### Searching crystals of space group Pm for a wanted minimum optical phonon frequency

The question here is which of 13 crystals of space group Pm reaches a minimum optical phonon frequency of 68.80 cm⁻¹, give or take 1.00 cm⁻¹. We calculated the minimum optical phonon frequency one candidate at a time, using GFN1-xTB in tblite 0.8.0. The table below lists the mean atomic mass of each candidate, which we already know.

```
candidate    mean atomic mass (u)
Al2Ga4SbP5                   50.8
In8As5P3                     86.6
In6AsP5                      76.6
Ga7BAs8                      68.6
Al2AsP                       40.0
Al2Ga4As3P3                  54.2
ReW3Se6S2                   106.3
Si3Sn                        50.7
AlGa2BiP4                    62.4
Al4AsP3                      34.5
SiGe10Sn                     72.8
Al4As3P                      45.5
ScGa3In4N8                   51.6
```

For crystals of space group Pm, a higher mean atomic mass usually goes along with a lower minimum optical phonon frequency, based on earlier results. This helped us choose the next candidate.

First we calculated Si3Sn: 19.28 cm⁻¹. Since this is too low, the next candidate should have a lower mean atomic mass. We chose Al4AsP3 (34.5 u) and got 68.41 cm⁻¹. That is close enough, so this is the one.